At which strain along [001] under uniaxial stress does the volume per atom of PbTiO3 (P4mm) come to 14.82 Å³, within 0.02 Å³? This was determined from revPBE calculations performed in GPAW. Runs are available at -0.8, 0, +0.8 and +1.6 % and at no other settings.

The first run was performed at 0 % and gave 14.71 Å³. The current result was too low, and given that stretching a crystal usually gives it more volume, the appropriate next setting was +0.8 %. This run returned 14.79 Å³. The last step moved in the right direction but not far enough, so the next calculation was made further on, at +1.6 %. It gave 14.87 Å³. No setting met the tolerance. The target of 14.82 Å³ lies between the results for +0.8 % and +1.6 %, which are neighbouring settings, but neither result is close enough. The nearer of the two is +0.8 %, with 14.79 Å³, and linear interpolation between them places the target at about +1.10 %.